## Identification of a crystal with a given maximum gap near the Fermi level among nitrogen-doped crystals

One of 13 nitrogen-doped crystals is to be identified whose maximum gap near the Fermi level comes to 1.65 eV, within 0.10 eV. The candidates are calculated in turn with r2SCAN in the unnamed code. The following table lists the candidates together with their change in volume per atom, taken from earlier calculations.

| candidate | crystal structure | defect | change in volume (%) |
|---|---|---|---|
| Os3Sn15O14 | Cm | N-doped, cell of 32 atoms | 0.23 |
| CdCu2SnS4 | I-42m | N-doped, cell of 32 atoms | -2.70 |
| ThO2 | fluorite | N-doped, cell of 24 atoms | 0.48 |
| La2MgHfO6 | P2_1/c | N-doped, cell of 40 atoms | 0.48 |
| SnO2 | I4_1/amd | N-doped, cell of 30 atoms | 0.72 |
| Al2Ga2As3P | P-4m2 | N-doped, cell of 32 atoms | -4.05 |
| SrWO4 | I4_1/a | N-doped, cell of 24 atoms | 0.81 |
| CdSiP2 | I-42d | N-doped, cell of 32 atoms | -3.34 |
| In5AgSe4S4 | P-42m | N-doped, cell of 28 atoms | -2.38 |
| LiNbO3 | R3c | N-doped, cell of 40 atoms | 0.56 |
| CaSeO4 | I4_1/a | N-doped, cell of 24 atoms | 1.00 |
| Zn6TeSe3S2 | P2 | N-doped, cell of 24 atoms | -5.30 |
| SrTiO3 | I4/mcm | N-doped, cell of 40 atoms | 0.59 |

Within nitrogen-doped crystals, those with a larger change in volume per atom have in earlier results mostly shown a larger maximum gap near the Fermi level. The next candidate is chosen with this in mind. The first candidate is N-doped CaSeO4, whose maximum gap near the Fermi level comes out as 1.89 eV. The value lies above the target. Choosing a smaller change in volume per atom, the next candidate is N-doped LiNbO3 at 0.56 %, giving 1.60 eV. The crystal thus meets the target of 1.65 eV, and no further candidate is examined.